We sought the strain along [110] under uniaxial stress at which the volume per atom of MgZrInRu (P4mm) reaches 19.24 Å³, within 0.01 Å³, using PET-MAD-S 1.6 calculations in UPET. No setting other than -1.5, 0, +1.5 and +3 % is accessible to the calculations.

At 0 %, the first calculation gave 19.16 Å³. So far the result is too low. It is known that stretching a crystal usually gives it more volume. The search therefore moves to +1.5 %. There the value is 19.23 Å³. This meets the tolerance. In total, the search required two runs.